Using PBE in VASP, I searched for the biaxial strain in the (001) plane that brings the density of Ni3RuSiGe3 (Pm) to 7.75 g/cm³, within 0.02 g/cm³. Runs can be done at -2.4, -1.2, 0, +1.2 and +2.4 % and at no other setting.

My first run was at 0 %. It gave 7.91 g/cm³. At this point the result was too high. It is known that stretching a crystal usually lowers its density, and that told me which side to search on. The next setting was +1.2 %, with a result of 7.81 g/cm³. A linear estimate from the last two runs points to about +1.9 %. I used +2.4 %, the closest available setting, and it gave 7.71 g/cm³. No setting met the tolerance. The target of 7.75 g/cm³ lies between the results for +1.2 % and +2.4 %, which are neighbouring settings, but neither result is close enough. The closer of the two is +2.4 %, at 7.71 g/cm³. A straight line between the two results reaches the target at about +1.9 %.